This search finds the strain along [001] under uniaxial stress for which CoBiS3 (P4mm) reaches a uniaxial stress of -0.42 GPa, with a tolerance of 0.08 GPa. Runs use LDA in GPAW. The answer must come from runs at -2, -1, +1 and +2 %, since these are the only settings that can be computed.

A first calculation at -2 % yields -0.66 GPa.

The current value is too low, and more stretching needs more tensile stress. The search therefore moves to -1 %. The result there is -0.39 GPa.

This is close enough to -0.42 GPa. The search is complete.

By interpolation, the setting for exactly -0.42 GPa is about -1.11 %.